We have 10 films that contain tantalum and want the one whose density of states near the Fermi level is 0.301 states/eV per atom, within 0.040 states/eV per atom. Each candidate gets its own PBEsol calculation in VASP, one after another.

Here is the mean nearest-neighbour distance for each candidate, taken from earlier calculations:

| candidate | crystal structure | film | mean nearest-neighbour distance (Å) |
|---|---|---|---|
| TaSiC2(11-20) | P3m1 | 9.6 Å | 1.9095 |
| Ta2N(110) | I4_1/amd | 7.7 Å | 2.0589 |
| ZrTaC2(110) | P4/mmm | 4.6 Å | 2.1938 |
| TaCo3(111) | Cu3Au type | 4.1 Å | 2.4198 |
| TaWC(11-20) | P3m1 | 7.7 Å | 2.0912 |
| Ta3CN2(010) | Imm2 | 13.5 Å | 2.0543 |
| Sc2TaPd2Sb(110) | – | 9 Å, Ta at the surface | 2.6289 |
| TaW(100) | Cmmm | 11.2 Å | 2.6962 |
| TaAlCo2(110) | P4/mmm | 7.9 Å | 2.4867 |
| TaIn3(111) | – | 9 Å, Ta at the surface | 2.8670 |

We lean on earlier results for films that contain tantalum here, which show that those with a larger mean nearest-neighbour distance mostly also have a higher density of states near the Fermi level.

1. First up is TaW(100), which gives 1.095 states/eV per atom.
2. The result is too high, so a crystal with a smaller mean nearest-neighbour distance comes next: ZrTaC2(110), with a mean nearest-neighbour distance of 2.1938 Å. It gives 0.323 states/eV per atom.

So this is the crystal we were looking for.